### A search over crystals of space group R3m for a given elastic constant C11

Which of 9 crystals of space group R3m has an elastic constant C11 of 125.20 GPa, within 10.00 GPa? The elastic constant C11 is calculated for one candidate at a time, with PET-OMat-S in UPET. Values of the mean nearest-neighbour distance from earlier calculations are available for all candidates and are listed below.

```
candidate,mean nearest-neighbour distance (Å)
Y2Sc4AlN7,2.27
Co3Ni2Pd2,2.53
AlIn3BiAs3,2.67
GaIn4N5,2.12
Mn2NiPdSb2,2.58
Al2B3As5,2.18
InAg2BiSb2,2.97
Ti2AlNi2Sb,2.46
AgAuI2,2.84
```

Earlier results for crystals of space group R3m show that those with a larger mean nearest-neighbour distance mostly have a lower elastic constant C11. This guides the choice of the next candidate.

The first candidate is Ti2AlNi2Sb, and its elastic constant C11 comes out as 210.73 GPa.

This is too high, so a crystal with a larger mean nearest-neighbour distance is chosen next: AlIn3BiAs3, with a mean nearest-neighbour distance of 2.67 Å. It gives 70.38 GPa.

The last two results indicate, by a linear estimate, a mean nearest-neighbour distance of roughly 2.59 Å. Among those left, Mn2NiPdSb2 with 2.58 Å is nearest, and its result is 160.79 GPa.

The search is therefore concluded without a crystal that meets the target of 125.20 GPa. On the evidence collected and by the search rule, the mean nearest-neighbour distance of the wanted crystal should lie between 2.58 Å and 2.67 Å. No candidate that has not yet been computed lies in this range. Of the crystals examined, Mn2NiPdSb2 came closest, with 160.79 GPa.